ZnO (wurtzite): steering its electron affinity with the thickness of a film with (10-10) faces

Calculations with PBEsol in the unnamed code are used to find the thickness of a film with (10-10) faces at which the electron affinity of ZnO (wurtzite) comes to 5.037 eV, within 0.020 eV. The available runs cover 5.6, 8.4, 11.2 and 14 Å and nothing in between.

At 5.6 Å, the first calculation yields 4.563 eV. With the first run at an extreme setting already falling short, the search can move in one direction only. It continues with 11.2 Å and obtains 4.947 eV.

The direction was right, but the step was too short. A run at 14 Å, further along, yields 5.030 eV. With the target reached within the tolerance, no further runs are needed. In total the search took three runs.